This search looks for a transverse speed of sound of 2.302 km/s, within 0.100 km/s, among 9 crystals of space group P-3m1. Each candidate is calculated in turn, using PET-OMat-S in UPET. Earlier calculations provide the mean nearest-neighbour distance for all candidates, as listed here.

```
candidate    mean nearest-neighbour distance (Å)
Cu2AuSn3                                    2.67
NaLi2LaSb2                                  2.94
ZrSi2N3                                     2.01
HgSn2Se3                                    2.86
Ga2Ni9Ge                                    2.52
Ni3CuAu2Sn6                                 2.61
Ti2NbN3                                     2.14
PdPtTe4                                     2.72
Nb2AlAsS4                                   2.46
```

The choice follows a trend seen in earlier results for crystals of space group P-3m1. When the mean nearest-neighbour distance is larger, the transverse speed of sound is mostly lower.

Candidate 1 is Ga2Ni9Ge, with a result of 2.954 km/s. Too high. We pick a candidate with a larger mean nearest-neighbour distance, Cu2AuSn3 (2.67 Å). The result is 1.669 km/s. By a straight line through the last two points, the target lies at a mean nearest-neighbour distance near 2.60 Å. We pick Ni3CuAu2Sn6, with 2.61 Å. It gives 1.967 km/s. No crystal was found. The mean nearest-neighbour distance of the wanted crystal is expected to lie between 2.52 Å and 2.61 Å, given the results and the rule that guided the search. None of the remaining candidates falls there. The nearest value came from Ni3CuAu2Sn6: 1.967 km/s. The search used three runs in total.